# Maximum zone-centre vibration frequency of ZnO (wurtzite) and the share of O replaced by S required for a given value

Which share of O replaced by S gives ZnO (wurtzite) a maximum zone-centre vibration frequency of 346.21 cm⁻¹, to a tolerance of 10.00 cm⁻¹? Runs with r2SCAN in the unnamed code settle the question. Runs can be performed only at 0, 12.5, 50, 75 and 100 %.

The search begins at 50 %, which gives 489.37 cm⁻¹. This is too high, and a single run cannot show which way to move, so a second run is made at 100 %. It gives 340.27 cm⁻¹. The result meets the target within the tolerance, and the search stops here, after two runs.